The question is which of 13 crystals of two elements has a band gap of 1.67 eV, within 0.08 eV. The band gap is calculated for one candidate at a time with vdW-DF-cx in SIESTA.

From earlier calculations, the mean nearest-neighbour distance of the candidates is as follows.

```
candidate	mean nearest-neighbour distance (Å)
FeMo2 (CdI2 type)	2.5882
Ta2O5 (Cmmm)	1.9388
InN (wurtzite)	2.1829
NiCl2 (CdI2 type)	2.3771
In2Pb (antifluorite)	3.1717
SnO2 (P6_222)	1.9763
BP (wurtzite)	1.9737
BeTe (wurtzite)	2.4410
GaCo (CsCl type)	2.4808
ZrS2 (P4_2/nmc)	2.5472
HfS (NiAs type)	2.5969
ZnO (zinc blende)	1.9864
ScGa3 (Cu3Au type)	2.8890
```

Among crystals of two elements, a larger mean nearest-neighbour distance has mostly gone with a smaller band gap in earlier results, and the choice is made accordingly.

The search begins with NiCl2. Its band gap is 0.79 eV.

Being below the target, the result points to a crystal with a smaller mean nearest-neighbour distance. For ZnO, with 1.9864 Å, the calculation gives 0.81 eV.

The result falls short of the target. The next candidate is therefore Ta2O5, whose mean nearest-neighbour distance is smaller at 1.9388 Å. Its result is 2.03 eV.

Too high a result calls for a larger mean nearest-neighbour distance. The candidate SnO2, at 1.9763 Å, gives 1.64 eV.

The crystal thus meets the target of 1.67 eV, and no further candidate is examined.